## Search over thickness of a film with (0001) faces for a chosen work function of TiCoO3 (R-3)

This entry records a search over thickness of a film with (0001) faces for TiCoO3 (R-3). The target is a work function of 4.861 eV, within 0.006 eV, and each run is a PBEsol calculation in VASP. The available runs cover 4.6, 9.2, 13.8 and 18.4 Å and nothing in between.

The first run, at 4.6 Å, gives 5.457 eV. My first run used a setting at one end of the available range, and the value came out too high. That left only the settings on one side. I ran 13.8 Å next, and it gave 4.848 eV.

The runs at 4.6 Å and 13.8 Å bracket the target. Next is 9.2 Å, between the two: 4.862 eV. This result meets the target within the tolerance, and three runs were enough.